Screening crystals of space group I-4 for a chosen effective electron mass

The question in this part is which of 9 crystals of space group I-4 has an effective electron mass of 0.560 mₑ, within 0.040 mₑ, where the effective electron mass is calculated for one candidate at a time with PBEsol in GPAW 26.7.0. For the structures, I used geometries that had been relaxed earlier with PBE. Earlier calculations provide the minimum direct gap of all the candidates, and these values are collected in the following table.

\begin{tabular}{lr}
\hline
candidate & minimum direct gap (eV) \\
\hline
ZnAg2SiSe4 & 0.7 \\
SnSiO4 & 3.4 \\
Cu2HgSiS4 & 0.5 \\
MgZnCd2Te4 & 1.0 \\
Hf2SiGeO8 & 4.4 \\
AlGa4P5 & 1.9 \\
ZrHfSiGeO8 & 4.1 \\
InAgMo2O8 & 0.8 \\
LiCdAsO4 & 3.0 \\
\hline
\end{tabular}

Earlier results for crystals of space group I-4 show that those with a larger minimum direct gap mostly also have a larger effective electron mass, and this trend was used to guide the choice of candidates. Starting with MgZnCd2Te4, the effective electron mass comes out as 0.087 mₑ. As this is too low, a crystal with a larger minimum direct gap was needed, so LiCdAsO4 (minimum direct gap of 3.0 eV) came next and gave 0.458 mₑ. A linear estimate from the last two results places the target near a minimum direct gap of 3.5 eV. Among the candidates left, SnSiO4 is closest at 3.4 eV, and its result is 0.627 mₑ. Over three runs, no crystal with the desired properties turned up. According to the guiding rule and the values computed along the way, the minimum direct gap of the wanted crystal ought to lie between 3.0 eV and 3.4 eV, but none of the remaining candidates does. The nearest value we reached was SnSiO4's, at 0.627 mₑ.